**Steering WSi2 (P6_222) towards a target in-plane stress through the biaxial strain in the (11-20) plane**

Our target is an in-plane stress of 8.0 GPa for WSi2 (P6_222), within 0.9 GPa, and the setting to vary is the biaxial strain in the (11-20) plane. Each run is an r2SCAN calculation in VASP. Only certain settings are open to the calculations here, namely -2, -1, +1 and +2 %.

We begin at +1 %, which yields 5.2 GPa.

At this point the value is too low. It is well established that more stretching needs more tensile stress, so +2 % is the sensible next step. It gives 9.9 GPa.

No setting meets the target of 8.0 GPa. It lies between the values for the adjacent settings +1 % and +2 %, and both fall outside the tolerance. +2 % comes closest, with 9.9 GPa. A simple linear interpolation puts the crossing point at around +1.6 %.